**Picking one of the crystals of space group P3m1 by its volume per atom**

The goal is a volume per atom of 24.11 Å³, within 0.50 Å³. The candidates are 14 crystals of space group P3m1. We compute them one by one using r2SCAN+D3(BJ) in GPAW.

We do know the mean atomic mass of every candidate. The table lists it:

| candidate | mean atomic mass (u) |
|---|---|
| AlGaTe2 | 87.98 |
| In3AsP2 | 80.22 |
| TaMo3Se3S5 | 72.17 |
| TiW3SeS7 | 75.23 |
| BiSbTe3 | 142.71 |
| Zn2TeSe | 84.33 |
| W2SeS3 | 90.47 |
| SnAsBr | 91.18 |
| Ga6In2Te3Se5 | 89.10 |
| Al3B3As2N4 | 26.60 |
| GaInS2 | 62.17 |
| Cd2TeSe | 107.85 |
| Pt5Te3Se6S | 124.27 |
| AlGa3Sb4 | 90.40 |

Among crystals of space group P3m1, earlier results link the two properties. A higher mean atomic mass mostly comes with a larger volume per atom. That guides the next choice. We calculate AlGaTe2 first and get 30.65 Å³. Too high. We move to GaInS2, whose mean atomic mass is lower at 62.17 u. That gives 23.77 Å³. This meets 24.11 Å³ within the tolerance. So the search has found its crystal.